Which biaxial strain in the (110) plane brings CeMo2Si2C (P4/mmm) to the wanted mean nearest-neighbour distance

The question was at which biaxial strain in the (110) plane the mean nearest-neighbour distance of CeMo2Si2C (P4/mmm) reaches 2.329 Å, within 0.001 Å. I answered it with MACE-MPA-0 calculations in MACE 0.3.16. Only 0, +0.5, +1 and +1.5 % are available as settings for these runs.

The run at 0 % came first, with 2.305 Å. With the current value too low, and given that stretching a crystal usually moves its atoms apart, the sensible next step was +1 %. It produced 2.320 Å. Drawing a straight line through the last two results puts the target near +1.60 %, so I went to the closest setting, +1.5 %, and got 2.329 Å. That was close enough, so the search ended after three runs.